**Screening crystals of four elements for a target minimum direct gap**

For 16 crystals of four elements, the minimum direct gap is computed candidate by candidate with PBE in VASP until one reaches 1.767 eV within 0.200 eV. Geometries were taken from a preceding r2SCAN relaxation.

Known values of mean atomic mass for all candidates are as follows.

| candidate | mean atomic mass (u) |
|---|---|
| YSc2Ga2N5 (Imm2) | 38.83 |
| Cs2SnI5Br (I4mm) | 122.10 |
| NaMgAlS3 (C2/c) | 28.41 |
| SrTiAl2O6 (I-42m) | 28.54 |
| ZrHfGe2O8 (C2/m) | 45.25 |
| Ba2CaMoO6 (Fm-3m) | 50.67 |
| Cs2InAgBr6 (Fm-3m) | 96.79 |
| Sc2AsPO8 (I-4m2) | 26.98 |
| Zn2Pb3Te4Se (C2/m) | 134.17 |
| Hf3SnPb2O9 (P-3m1) | 80.84 |
| ZnAg2SnS4 (Pmn2_1) | 66.01 |
| SrAl2SnO6 (I-42m) | 35.63 |
| SrCaHf2O6 (I-42m) | 58.07 |
| AlGa2In3N6 (Cm) | 49.58 |
| RbKNb2O6 (P4/mmm) | 40.64 |
| Sr2VInO6 (Fm-3m) | 43.70 |

Candidates are ordered using a trend found earlier for crystals of four elements, in which a higher mean atomic mass mostly goes with a smaller minimum direct gap.

For Sc2AsPO8, the first candidate, the calculated minimum direct gap is 4.322 eV. The next candidate, Cs2InAgBr6, has a higher mean atomic mass of 96.79 u, chosen because the last result was too high. Its result is 0.232 eV. A straight line through the last two results places the target at a mean atomic mass of about 70.59 u. The closest remaining candidate is ZnAg2SnS4 (66.01 u), which gives 0.444 eV. The value falls short of the target. SrTiAl2O6, whose mean atomic mass is lower at 28.54 u, is calculated next. It gives 1.638 eV. With this result, the crystal matching the target of 1.767 eV is found.